**A target maximum zone-centre phonon frequency without LO shift among crystals that contain silicon**

The workflow calculates the maximum zone-centre phonon frequency without LO shift of 13 crystals that contain silicon, one at a time. It stops when a result lies within 20.0 cm⁻¹ of 843.1 cm⁻¹. The calculations use GFN1-xTB in tblite. Earlier calculations provide the starting data. The table lists the bulk modulus for each candidate.

\begin{tabular}{lrr}
\hline
candidate & structure & bulk modulus (GPa) \\
\hline
Si5GeSn2 & Cmm2 & 70.69 \\
Si5CN8 & I-4 & 240.70 \\
TiSi3C4 & P-4m2 & 184.81 \\
SiGe & NiAs type & 103.07 \\
Si5Ge3Sn2 & Cm & 77.99 \\
SiGe2Sn3 & P3m1 & 65.50 \\
Si5Sn2Pb & Pm & 67.31 \\
Si7Ge5 & P3m1 & 77.63 \\
Si3SnC4 & Cm & 191.28 \\
Si2PbN4 & P2\_1/m & 104.01 \\
SiSn2 & P3m1 & 60.00 \\
Si5Sn3 & C2/c & 76.35 \\
Si5Sn & P2/m & 78.65 \\
\hline
\end{tabular}

Among crystals that contain silicon, a higher bulk modulus mostly goes with a higher maximum zone-centre phonon frequency without LO shift. The search uses this to choose the next candidate.

1. The search starts with SiGe2Sn3. The result is 352.3 cm⁻¹.
2. The value is too low. Si3SnC4 is calculated next, because its bulk modulus of 191.28 GPa is higher. The result is 806.1 cm⁻¹.
3. This result is too low. The next candidate therefore has a higher bulk modulus. It is Si5CN8, with a bulk modulus of 240.70 GPa. Its result is 829.3 cm⁻¹.

This is the crystal the search was looking for. It was found after three runs.